This search concerns GaInCu2O4 (P2/m). We want the strain along [100] under uniaxial stress at which its density is 6.25 g/cm³, within 0.01 g/cm³. All runs use revPBE+D3(BJ) in CP2K. You can run the calculation at -3, -2, -1 and 0 %, but at no other setting.

At 0 %, the first run gives 6.19 g/cm³. With −2 % we get 6.25 g/cm³. We chose this setting because the last value was too low and stretching a crystal usually lowers its density. This is close enough to 6.25 g/cm³. We stop after two runs.